Tuning the band gap of Mg3Cd3Te5Se (P3m1) by biaxial strain in the (10-10) plane

We look for the biaxial strain in the (10-10) plane that brings the band gap of Mg3Cd3Te5Se (P3m1) to 0.91 eV, to within 0.01 eV, with r2SCAN calculations run in GPAW. No setting other than 0, +1.2, +2.4 and +3.6 % can be run.

A first calculation at +1.2 % yields 1.10 eV.
The value exceeds the target. To find the direction, a second run is made at +2.4 %. It gives 1.00 eV.
From a straight line through the last two points, the target lies at about +3.5 %. At +3.6 %, the nearest available setting, the run gives 0.91 eV.
This meets the target: at +3.6 % the value is 0.91 eV.